The 14 crystals of four elements are searched for an effective hole mass of 1.123 mₑ, within 0.050 mₑ, by calculating one candidate at a time with mBEEF in VASP.

The table lists the minimum direct gap of each candidate, as obtained in earlier calculations.

```
candidate	minimum direct gap (eV)
LuScIn2N4 (P2/m)	2.5
LiGaSnS4 (I-4)	2.8
GaAgSnS4 (I-4)	1.9
LaLu2YO6 (P4/mmm)	1.6
Al2GaSbP2 (Imm2)	1.2
BaNa2SiS4 (I-42m)	3.7
La2MgHfO6 (R3)	5.0
YScIn2N4 (R3m)	1.8
ScAlIn2N4 (P2/m)	1.8
BaNa2SiSe4 (I-42m)	3.0
Cd2SiSnP4 (I-4)	1.7
ZnAlPS (R3m)	2.9
Be2GeSnAs4 (I-4)	1.4
Al2GaP2N (Imm2)	1.2
```

For crystals of four elements, earlier results link a larger minimum direct gap mostly to a larger effective hole mass. The search uses this to choose candidates.

1. Starting with Al2GaSbP2 gives 0.253 mₑ.
2. To bring the value up, BaNa2SiSe4 with a larger minimum direct gap (3.0 eV) is calculated next: 1.133 mₑ.

This crystal meets the target 1.123 mₑ within the tolerance and ends the search after two runs.